The task is to pick out, from 9 crystals that contain gallium, a crystal whose volume per atom is 23.7 Å³ within 0.5 Å³. Candidates are run one after another with PET-OMat-S in UPET. The table gives the mean atomic mass of every candidate, already known before the search.

| candidate | structure | mean atomic mass (u) |
|---|---|---|
| Ga2In2Te5S | Cm | 103.9 |
| Ga2In3As3P2 | R3m | 77.1 |
| GaIr | CsCl type | 131.0 |
| AlGaInSbAs2 | Pmm2 | 80.5 |
| GaIn2BP4 | Pm | 54.3 |
| GaAs | wurtzite | 72.3 |
| AlGa5P2N4 | Cm | 41.1 |
| Ga2InAs2P | I-4m2 | 72.5 |
| Al3Ga3Bi2N4 | Cm | 63.7 |

Earlier results for crystals that contain gallium show that those with a higher mean atomic mass mostly have a larger volume per atom. Used this to choose the next candidate. Began with Al3Ga3Bi2N4 and got 16.2 Å³. That is below the target. Moved to a higher mean atomic mass with Ga2In2Te5S, at 103.9 u. Result: 34.1 Å³. From a linear estimate the target should lie at a mean atomic mass of about 80.5 u. The nearest candidate still untried is AlGaInSbAs2, at 80.5 u, which gives 27.7 Å³. The last two results, joined by a straight line, meet the target at a mean atomic mass of about 65.9 u. Of the remaining crystals, GaAs (72.3 u) is closest. It gives 23.8 Å³. Match found: this is the crystal that was looked for. Search closed.